Target: a formation energy of -2.833 eV/atom, within 0.100 eV/atom, among 11 crystals that contain lead. Candidates are calculated one at a time with r2SCAN in VASP. Candidates, with mean atomic mass as already known:

```
candidate       structure  mean atomic mass (u)
LuPb2AsSe6         P4/mmm                   114
CuPbS2             P4/mmm                    84
HgPb3Se2S2             Cm                   131
LaNbAlPbO6         P4/nmm                    56
Sr2NbPbO6          P4/mmm                    57
Sr2HfPbO6           Fm-3m                    66
Pb5Se3S2             C2/m                   134
CaZrTiPbO6          F-43m                    48
Zr2HfPb3Se9          P3m1                   113
Si3Ge5Pb2              C2                    86
Cd2Pb        antifluorite                   144
```

For crystals that contain lead, earlier results indicate that mean atomic masses and formation energies mostly rise together. Candidates are chosen accordingly. The first candidate is Cd2Pb, with a formation energy of 0.117 eV/atom. Too high. Next is Sr2HfPbO6, with the lower mean atomic mass of 66 u, giving -2.790 eV/atom. This crystal matches the target of -2.833 eV/atom. The search ends after two runs.